Choosing the strain along [1-100] under uniaxial stress that gives NbN (NiAs type) a wanted transverse strain

The task is to find the strain along [1-100] under uniaxial stress that gives NbN (NiAs type) a transverse strain of −0.34 %. The result may differ from the target by 0.03 %. Each run uses HISS in the unnamed plane-wave code. The available settings are limited to -1.5, -0.75, +0.75 and +1.5 %.

The search starts at −1.5 %. The result is 0.34 %. The current value is too high. From physics, a crystal that is stretched in one direction usually shrinks across it. The search therefore moves to +0.75 %. This run gives −0.16 %. By a linear estimate, the target lies at about +1.56 %. We take the nearest available setting, +1.5 %. The result is −0.32 %. This is within the tolerance of the target. The search stops here.